Question: which share of I replaced by Br gives CsSnI3 (cubic perovskite) a density of 4.216 g/cm³, to within 0.020 g/cm³? Runs with GPAW at the r2SCAN level settle it. Runs are available only at 0, 33.3, 66.7 and 100 %.

First result: 4.314 g/cm³, at 0 %.
Since the first run was already at an end of the range and came out too high, all remaining settings lie on one side. 66.7 % is next and gives 4.181 g/cm³.
As the target falls between the results for 0 % and 66.7 %, the run at 33.3 % is next, with 4.258 g/cm³.
Between the neighbouring settings 33.3 % and 66.7 % the result passes 4.216 g/cm³, but neither lies within tolerance. The best available is 66.7 %, giving 4.181 g/cm³. A linear estimate places the target at about 52 %.